Matching a set volume per atom within crystals that contain nitrogen

Candidates: 10 crystals that contain nitrogen. Target: a volume per atom of 9.961 Å³, within 0.400 Å³. Method LDA, code CP2K, one candidate per run.

The mean atomic mass of each candidate is already known and is listed below.

```
candidate,structure,mean atomic mass (u)
ZnCN2,I-42d,26
HgSe3N,C2/m,90
Ti5CN4,C2/m,31
Ga3SbPN,P3m1,63
ScAl3N4,Cm,23
Zr2CN,P-3m1,52
CdCN2,R-3m,38
Y2AlInN4,P-4m2,47
B3PN2,I-4m2,15
MgCdNF,P3m1,42
```

The choice follows a trend seen in earlier results for crystals that contain nitrogen: where the mean atomic mass is higher, the volume per atom is mostly larger. The first candidate is Ga3SbPN, with a calculated volume per atom of 19.192 Å³. Since the value is above the target, a candidate with a lower mean atomic mass follows: B3PN2, at 15 u. Result: 7.444 Å³. The straight line through the last two results reaches the target at a mean atomic mass of about 25 u, and ZnCN2 (26 u) is closest among those left. It gives 12.531 Å³. Linear estimate: mean atomic mass about 20 u. Nearest remaining candidate: ScAl3N4, at 23 u. Result: 11.027 Å³. Outcome: none. Interval for the mean atomic mass, from the results and the search rule: 15 u to 23 u. Untried candidates in that interval: none. Closest result: ScAl3N4, 11.027 Å³.